Share of Si replaced by Sn needed for a chosen bulk modulus in Si (I4/mmm)

The aim here is to find the share of Si replaced by Sn at which Si (I4/mmm) has a bulk modulus of 63.60 GPa, to within 3.00 GPa. The runs were done with r2SCAN in the unnamed plane-wave code. Bear in mind that we can only look at 0, 25, 50, 75 and 100 %, since those are the settings for which runs can be done here.

The first run, at 100 %, gives 39.27 GPa.
The first run sat at one end of the available settings and its value came out too low. That leaves only the settings on one side, so the next run uses 75 %, which gives 47.14 GPa.
A straight line through the last two runs reaches the target at about 23 %. The nearest available setting is 25 %, which gives 71.52 GPa.
From the last two runs, a linear estimate places the target at about 41 %. At 50 %, the closest available setting, the result is 57.94 GPa.
Neither 25 % nor 50 % gives a result within the tolerance, although these two neighbours enclose the target of 63.60 GPa. A straight line between their results reaches the target near 40 %. The best available setting is 50 %, which gives 57.94 GPa.

The runs described in this entry are summarised below, in the order in which they were run.

| share replaced (%) | bulk modulus (GPa) |
|---|---|
| 100 | 39.27 |
| 75 | 47.14 |
| 25 | 71.52 |
| 50 | 57.94 |